**Nb3Ni4WSi4 (Pm): finding the biaxial strain in the (001) plane that gives a chosen mean nearest-neighbour distance**

Which biaxial strain in the (001) plane brings the mean nearest-neighbour distance of Nb3Ni4WSi4 (Pm) to 2.372 Å, within 0.001 Å? Calculations with PET-MAD-S 1.6, carried out in UPET, settle this. The available runs are limited to -2.4, -1.6, -0.8 and 0 %.

At 0 %, the calculation yields 2.388 Å.

At this stage the value is too high. Because stretching a crystal usually moves its atoms apart, the search moves to −1.6 %. The result is 2.372 Å. With this result the target is met within the tolerance. In total the search took two runs.